### Which of the crystals of space group Cmc2_1 has the wanted band gap

Among 10 crystals of space group Cmc2_1, one is sought whose band gap lies within 0.1 eV of 3.8 eV. Candidates are calculated one after the other, using PBEsol in VASP 6.6.1.

Below is the mean nearest-neighbour distance for every candidate. These values were calculated earlier.

```
candidate  mean nearest-neighbour distance (Å)
Mg3Zr2O7                                  2.02
Zn2CdTe3                                  2.66
Al4CO4                                    1.81
Al3PN2                                    1.98
Zn2CdS3                                   2.36
Ga3PN2                                    2.03
Zn2CdSe3                                  2.48
Y3AlO6                                    1.99
WSbP                                      2.48
K2SiO3                                    1.97
```

Among crystals of space group Cmc2_1, those with a larger mean nearest-neighbour distance mostly have a smaller band gap. The search uses this as a guide.

Ga3PN2 is calculated first. It gives 1.8 eV.

The result is below the target. The next candidate should have a smaller mean nearest-neighbour distance. K2SiO3, at 1.97 Å, gives 3.9 eV.

This crystal is the match. The search took two runs.